**Adjustment of thickness of a film with (100) faces to reach the required density of states near the Fermi level of ZrCoBC (P4/nmm)**

At which thickness of a film with (100) faces does the density of states near the Fermi level of ZrCoBC (P4/nmm) come to 0.468 states/eV per atom, within 0.005 states/eV per atom? Calculations with r2SCAN in VASP answer this. Runs are available only at the following settings: 5, 6.7, 8.4 and 10.1 Å.

Run 1 at 10.1 Å: 0.430 states/eV per atom. Result of the first run, made at an extreme setting: too low. This leaves settings on one side only. 6.7 Å is run next and gives 0.469 states/eV per atom. The result meets the target of 0.468 states/eV per atom within tolerance. The search ends after two runs.